The effective electron mass of crystals of space group Imm2: a screening study

To identify which of 9 crystals of space group Imm2 has an effective electron mass of 0.318 mₑ, within 0.020 mₑ, candidates are calculated singly with PBE in VASP. Previously calculated values of band gap are as follows.

| candidate | band gap (eV) |
|---|---|
| AlIn4AsP4 | 0.6 |
| Na3LiBrCl3 | 4.4 |
| SrAl2SnO6 | 1.3 |
| Al2GaSb2As | 0.4 |
| Zn2CdHg2S5 | 0.6 |
| YNbO4 | 3.8 |
| Y2Sc3In2N7 | 1.0 |
| Zn2CdTeS2 | 0.5 |
| Si5Sn | 0.3 |

Earlier results for crystals of space group Imm2 show that a larger band gap mostly comes with a larger effective electron mass. This trend guides the choice of candidates.

For Al2GaSb2As, the first candidate, the effective electron mass comes out as 0.045 mₑ. Since the value falls short of the target, a crystal with a larger band gap is chosen next. This is Y2Sc3In2N7, at 1.0 eV, which gives 0.313 mₑ. This crystal therefore meets the criterion, and the search stops after two runs.